**Pressure as a control on the lattice parameter b of Nb3Co2NiRu6 (Pmm2)**

Our target is a lattice parameter b of 3.824 Å for Nb3Co2NiRu6 (Pmm2), within 0.003 Å. We vary the pressure and calculate each setting with PBE in VASP. Runs are available at 0, 4, 8 and 12 GPa and at no other setting, so the answer must be one of these.

Our first setting is 0 GPa. It gives 3.845 Å. The value so far is too high. Since pressure usually shortens the lattice parameters, we move to 8 GPa, which gives 3.807 Å. A straight line through the last two runs reaches the target at about 4.4 GPa. The nearest available setting is 4 GPa, which gives 3.825 Å. This is within the tolerance, so the search stops here.